Target: defect formation energy of -0.781 eV (tolerance 0.080 eV). Candidates: 15 hydrogen interstitials in crystals that contain antimony. Method: PBEsol, VASP, one candidate per run. Earlier calculations give the following maximum shift of a host atom for each candidate.

| candidate | crystal structure | defect | max. shift of a host atom (Å) |
|---|---|---|---|
| In4SbP3 | P-43m | H interstitial, cell of 33 atoms | 0.589 |
| Al2InSb3 | I-4m2 | H interstitial, cell of 31 atoms | 0.592 |
| HfTiCuSb3 | Pmm2 | H interstitial, cell of 25 atoms | 0.081 |
| Ga2InSbAs2 | P3m1 | H interstitial, cell of 25 atoms | 0.476 |
| Al2Ga2Sb3P | P-4m2 | H interstitial, cell of 33 atoms | 0.677 |
| SnSb | rock salt | H interstitial, cell of 33 atoms | 0.255 |
| K2NbSbO6 | Pmm2 | H interstitial, cell of 31 atoms | 0.237 |
| Ti3Sb | Pm-3n | H interstitial, cell of 33 atoms | 0.049 |
| TiSb2 | I4/mcm | H interstitial, cell of 25 atoms | 0.175 |
| AlInSbAs | R3m | H interstitial, cell of 29 atoms | 0.336 |
| TiCoSb | half-Heusler | H interstitial, cell of 25 atoms | 0.112 |
| LaSb | rock salt | H interstitial, cell of 33 atoms | 0.162 |
| B3SbAsP | P3m1 | H interstitial, cell of 25 atoms | 0.380 |
| Al2GaInSb4 | Pmm2 | H interstitial, cell of 33 atoms | 0.625 |
| Cs2LiSbCl6 | P4/mmm | H interstitial, cell of 31 atoms | 0.415 |

In earlier results for hydrogen interstitials in crystals that contain antimony, maximum shift of a host atom and defect formation energy mostly rise together: a larger maximum shift of a host atom means a higher defect formation energy. This informs which candidate is tried.

The H interstitial in K2NbSbO6 is calculated first. Result: 0.107 eV.

Since the value is above the target, the H interstitial in Ti3Sb is chosen for its smaller maximum shift of a host atom (0.049 Å). Result: -0.741 eV.

This is the crystal being searched for, and the search ends.